For 9 crystals of four elements, the volume per atom is computed one by one with HSE06 using the unnamed code, until a value of 11.24 Å³ within 0.70 Å³ is found.

Known values of the mean atomic mass are given for all candidates in the following table.

```
candidate           mean atomic mass (u)
Ti2MoSi4Ge2 (C222)                    50
ScZnCuSe3 (Cm)                        68
TaNb4C2N3 (P-6m2)                     62
AlCu2AgTe4 (I-42m)                    97
Gd3YSc4O12 (Pm)                       47
Zn2SiSnP4 (I-4)                       50
BaSrLi2Bi2 (P-3m1)                   109
AlGa2Cu3O6 (C2/m)                     38
AlB3As3N (P3m1)                       37
```

The choice is guided by earlier results for crystals of four elements, in which the volume per atom is mostly larger where the mean atomic mass is higher. The first candidate is Ti2MoSi4Ge2, and its volume per atom comes out as 14.15 Å³. Since the result is too high, a lower mean atomic mass is required. The candidate AlGa2Cu3O6 (38 u) gives 10.64 Å³. The target, 11.24 Å³, is met by this crystal, which is therefore the one sought.